Among 10 crystals of space group Pm, we look for a band gap of 0.40 eV, within 0.06 eV. Calculations with PBEsol in Quantum ESPRESSO 7.5 test the candidates one after another. Each candidate has a known formation energy. These values come from earlier calculations and are listed below.

```
candidate,formation energy (eV/atom)
Ni4Si3Ge,-0.514
AlGaAsP,-0.422
YSc2AlN4,-1.659
GaInSbP,-0.133
MgZnCd2O4,-1.525
B6Sb2AsP3,0.004
Ba3CdF8,-3.452
Al6GaSbN8,-0.994
PdPtTe2Se2,-0.347
ZrHfW2Si4,-0.412
```

We can use a trend here. Earlier results for crystals of space group Pm show that the band gap is mostly smaller where the formation energy is higher. This points to the next candidate.

1. First up: AlGaAsP, with a band gap of 1.11 eV.
2. The value is above the target. Next is B6Sb2AsP3, with a higher formation energy of 0.004 eV/atom. It gives 0.41 eV.

It meets the tolerance. This crystal is the answer, found after two runs.